Here is the search for a Young's modulus of 182.11 GPa, within 3.00 GPa, among 13 crystals that contain copper. Each candidate was calculated in turn with PBEsol in VASP 6.6.1.

I have listed the volume per atom for every candidate below, as known from earlier calculations.

<table>
<tr><th>candidate</th><th>volume per atom (Å³)</th></tr>
<tr><td>LiAlCu2 (Heusler)</td><td>12.32</td></tr>
<tr><td>AlCuAg (Imm2)</td><td>14.13</td></tr>
<tr><td>ScCu2 (I4/mmm)</td><td>14.58</td></tr>
<tr><td>TiCu (Pnma)</td><td>13.94</td></tr>
<tr><td>Al3Cu (C2/m)</td><td>14.77</td></tr>
<tr><td>ZrCuPb2 (P4/nmm)</td><td>21.16</td></tr>
<tr><td>NbCu3Te3Se (R3m)</td><td>24.40</td></tr>
<tr><td>Cu3AgBr4 (Pm-3m)</td><td>19.61</td></tr>
<tr><td>InCuAg2 (P3m1)</td><td>16.90</td></tr>
<tr><td>Al3Cu (P-3m1)</td><td>14.76</td></tr>
<tr><td>AlGa2Cu3O6 (C2/m)</td><td>10.60</td></tr>
<tr><td>NbCu2Pt (P4/mmm)</td><td>14.13</td></tr>
<tr><td>ZrCu (CsCl type)</td><td>16.79</td></tr>
</table>

To choose, I relied on what earlier results show for crystals that contain copper: where the volume per atom is larger, the Young's modulus is mostly lower. The first candidate was ZrCuPb2, and its Young's modulus came out as 84.40 GPa. With the result too low, AlGa2Cu3O6 came next because of its smaller volume per atom (10.60 Å³). It gave 180.45 GPa. That puts it within the tolerance, so I stopped the search with this crystal.